## A search among crystals of space group P1 for a given minimum optical phonon frequency

The task is to find, among 13 crystals of space group P1, a crystal with a minimum optical phonon frequency of 40.14 cm⁻¹, within 4.00 cm⁻¹. Candidates are calculated one at a time with SevenNet-l3i5 in SevenNet 0.13.0. The bulk modulus of each candidate is known from earlier calculations and is listed below.

```
candidate     bulk modulus (GPa)
Al2GaInSbN3                 62.1
Al2GaInSbP3                 61.5
Zn2CdSnO4                   89.5
Si4GeSnN8                  214.3
TiGe2S2O4                   25.1
ScAl5WO12                  177.9
ZrGe2S2O4                   35.2
Mg4Zr2SiGeN8               139.3
Mg4Hf2SiGeN8               140.8
Al5GaWO12                  196.9
Ga2In2SbN3                  40.5
Hf4SO7                     132.4
Zr3HfO8                    179.7
```

Earlier results for crystals of space group P1 show that a higher bulk modulus mostly comes with a higher minimum optical phonon frequency. This trend guides the choice of candidates.

First, Al2GaInSbN3 is calculated. Its minimum optical phonon frequency is 46.91 cm⁻¹. With the result too high, the search turns to a lower bulk modulus. Ga2In2SbN3, with 40.5 GPa, gives 37.72 cm⁻¹. This matches the target within the tolerance, so this crystal is the one sought.